## Looking through crystals that contain nitrogen for the right mean nearest-neighbour distance

We have 10 crystals that contain nitrogen and want one whose mean nearest-neighbour distance is 2.1349 Å, give or take 0.0300 Å. The mean nearest-neighbour distance is calculated with PBEsol in VASP, one candidate at a time.

Here is the mean atomic mass of each candidate, which we already know:

```
candidate,structure,mean atomic mass (u)
Zn2InPN4,I-4,41.57
Zn3In2Si3N8,Pm,38.88
HfNbCN,P3m1,74.35
TaAlN2,P-6,58.99
Rb4NCl,C2/m,65.22
NiSiN2,P3m1,28.70
Al4GaB7N12,P3m1,17.56
YAlIn2N4,C2/m,50.19
K2SrNiN6O12,Fm-3,22.75
HoN,rock salt,89.47
```

Earlier results for crystals that contain nitrogen show that those with a higher mean atomic mass mostly have a larger mean nearest-neighbour distance. We use this to guide the choice. We began with Al4GaB7N12, whose mean nearest-neighbour distance comes out at 1.6201 Å. Too low. Going to a higher mean atomic mass, we tried YAlIn2N4 (50.19 u) and got 2.2096 Å. A straight line through the last two results puts the target at a mean atomic mass of about 46.06 u. Of the candidates left, Zn2InPN4 comes closest, with 41.57 u, and it gives 1.8174 Å. The search ends here without a match. Going by the results so far and the rule that guided the search, the crystal we want should have a mean atomic mass between 41.57 u and 50.19 u, but none of the untried candidates falls in that range. The closest result came from YAlIn2N4, at 2.2096 Å.